Using VASP 6.6.1 at the PBE level, we search for the biaxial strain in the (001) plane that brings the band gap of Ba2ZrTiO6 (P4/mmm) to 2.065 eV within 0.007 eV. Runs are available at -1, 0, +1 and +2 % and at no intermediate values.

We start at 0 % and obtain 2.177 eV.

This is too high, and one run does not indicate the direction, so a second run at +2 % follows. It gives 2.069 eV. This lies within the tolerance of the target, so the search ends after two runs.